The biaxial strain in the (10-10) plane at which the volume per atom of MgZn3CdO5 (R3m) reaches 13.004 Å³, within 0.040 Å³, was determined by calculations with PBE in VASP. No runs can be made at settings other than -3, -1.5, 0, +1.5 and +3 %.

The search was started at 0 %, where 13.192 Å³ was obtained. So far the value is too high. The next setting, -3 %, was picked on the side indicated by the fact that stretching a crystal usually gives it more volume, and it gave 12.822 Å³. A straight line through the last two runs reaches the target at about -1.5 %. The nearest available setting, -1.5 %, was run next and gave 13.008 Å³. The tolerance is met by this value, so the search was concluded.